This section searches 10 crystals that contain tin for one whose effective hole mass is 2.4 mₑ, within 0.1 mₑ. Each candidate is calculated in turn with PBEsol+U in SIESTA. The calculations start from structures that had been relaxed beforehand with PBEsol.

Earlier calculations give the following band gap for each of the candidates.

```
candidate	structure	band gap (eV)
TiSnPb2O6	P4mm	1.797
TiSnPb2O6	R3m	2.571
HfSnPb2O6	I4mm	2.323
TiSnPb2O6	Pmm2	1.954
TiSnPb2O6	Imm2	2.463
ZrSnO4	Pc	2.945
Si3SnO8	C2	3.529
HfTiSn2Pb4O12	I4mm	2.069
TiSnPb2O6	P4/mmm	2.110
BaTi2SnO6	Pmm2	1.531
```

Among crystals that contain tin, a larger band gap has mostly gone with a larger effective hole mass in earlier results, and the search uses this as a guide.

For the first candidate, TiSnPb2O6 (P4/mmm), the calculated effective hole mass is 0.5 mₑ. This is too low, so a crystal with a larger band gap is next: ZrSnO4, whose band gap is 2.945 eV. It gives 2.4 mₑ. This crystal is the one that was looked for, and the search ends after two runs.